Which of 10 crystals of two elements has a band gap of 1.5 eV, within 0.1 eV? The band gap is calculated with SCAN in VASP, one candidate at a time. The atomic positions and cell shapes come from an earlier relaxation with HSE06. To guide the search, we use the mean atomic mass of each candidate, which is already available:

| candidate | structure | mean atomic mass (u) |
|---|---|---|
| GeSe2 | P3_121 | 76.86 |
| CaS | P6_3/mmc | 36.07 |
| Mg2C | antifluorite | 20.21 |
| MnS | wurtzite | 43.50 |
| GeO2 | P3_121 | 34.88 |
| PtSe | P4_2/m | 137.03 |
| TlCl | rock salt | 119.91 |
| Sn2Te5 | C2/m | 125.06 |
| MgS | wurtzite | 28.18 |
| SnO2 | rutile | 50.24 |

Earlier calculations on crystals of two elements show that the band gap mostly decreases as the mean atomic mass increases. This rule, which we apply only to crystals of two elements, guides the choice.

Our first choice is Sn2Te5, which gives 0.6 eV. Since the value is too low, we look for a lower mean atomic mass. GeSe2, at 76.86 u, gives 1.5 eV. The result fits the target of 1.5 eV, so this is the crystal we wanted. In all, the search took two runs.